I want to know at which biaxial strain in the (110) plane the in-plane stress of SiO2 (I-4) comes to 0.33 GPa, within 0.08 GPa. To find out, I run PET-OMAD-S calculations in UPET 0.3.1. For this question, I am limited to -1.5, -0.75, +0.75 and +1.5 %.

I begin at -0.75 %, which gives -0.43 GPa. My result is too low at this point. Since more stretching needs more tensile stress, the next setting should be +0.75 %. It gives 0.38 GPa. This is within the tolerance, so the search ends here.